### Searching crystals that contain germanium for a wanted density

Sought is a crystal among 11 crystals that contain germanium whose density lies within 0.2 g/cm³ of 7.6 g/cm³. Calculations use LDA in VASP, one candidate after another.

The table gives the known mean atomic mass of the candidates:

| candidate | mean atomic mass (u) |
|---|---|
| SiGe (P-6m2) | 50.4 |
| Si5Ge3 (Cm) | 44.8 |
| AlNi4Ge3 (Im-3m) | 60.0 |
| GeSb4Te7 (P-3m1) | 121.1 |
| Co3RuSi3Ge (R3) | 54.3 |
| Si2GeC (P-4m2) | 35.2 |
| Ni3PtGe4 (Pmc2_1) | 82.7 |
| Zr2Ni2SiGe3 (Pm) | 68.2 |
| Ti3NbGe2 (I4mm) | 63.6 |
| Si5Ge2PbC4 (R3) | 45.1 |
| ZrTiSiGe (Pmmm) | 60.0 |

To choose the next candidate, use the trend seen earlier for crystals that contain germanium: those with a higher mean atomic mass mostly have a higher density.

For SiGe, the first candidate, the calculation gives 4.0 g/cm³. Below the target: a higher mean atomic mass is needed, and Ni3PtGe4, at 82.7 u, gives 10.1 g/cm³. Drawing a straight line through the last two results gives a mean atomic mass of about 69.5 u for the target. Next, then, is Zr2Ni2SiGe3 (68.2 u), with 7.6 g/cm³. Match found. The search is complete after three runs.